At what strain along [010] under uniaxial stress does MgCuAg (Imma) reach a transverse strain of -0.70 %, within 0.07 %? I worked it out with PBEsol calculations in GPAW 26.7.0. The only settings I can do runs at are -2, -1, +1 and +2 %.

At -1 % the first calculation gives 0.37 %. The result so far is too high, and a crystal that is stretched in one direction usually shrinks across it. That points to +1 %, and the run there gave -0.37 %. Linearly, the last two runs point to about +1.9 %. I used +2 %, the nearest available setting, which comes out at -0.72 %. That is within the tolerance, so I stopped there.